## Finding the biaxial strain in the (001) plane that gives K4Li2AsP (Amm2) the wanted band gap

The question here is at which biaxial strain in the (001) plane the band gap of K4Li2AsP (Amm2) reaches 1.327 eV, within 0.010 eV. We answer it with HSE06@PBE calculations in GPAW. All geometries were relaxed with PBE beforehand. Runs can only be done at the following settings: -3, -1.5, 0, +1.5 and +3 %.

The first result, at 0 %, is 1.383 eV.

That is too high, and from one run we cannot tell which way to go, so the second run is at +1.5 %. It gives 1.323 eV.

This falls inside the tolerance, so the search is finished.

Interpolating between the runs, we would expect exactly 1.327 eV at about +1.40 %.